GaInN2 (R-3m): setting the lattice parameter a by share of In replaced by Al

This section looks for the share of In replaced by Al that brings the lattice parameter a of GaInN2 (R-3m) to 2.945 Å within 0.010 Å. Each run is a PBE calculation in VASP. Runs can only be done at the following settings: 0, 25, 75 and 100 %.

At 25 %, our first calculation gives 3.133 Å. We are above the target and do not yet know which way to go, so we also run at 75 %. That gives 3.021 Å. Still short of the target, though moving the right way. At 100 %, further along, the result is 2.951 Å. At 100 % the value is 2.951 Å, which is close enough to 2.945 Å. This took three runs.